AlBSbN (Cm): the strain along [010] under uniaxial stress that gives a density of states near the Fermi level of 0.208 states/eV per atom within 0.004 states/eV per atom is sought. Each run uses LAK in VASP. Structures were relaxed beforehand with r2SCAN. We can compute at -2.25, -1.5, -0.75 and 0 %, and at no setting in between.

The first calculation, at 0 %, returns 0.189 states/eV per atom. Run one sat at the edge of the available settings and came out too low. With one side left to search, −1.5 % is next. Result: 0.239 states/eV per atom. Drawing a line through the last two results gives about −0.57 %. At −0.75 % the result is 0.210 states/eV per atom. Close enough to the target of 0.208 states/eV per atom. Search finished.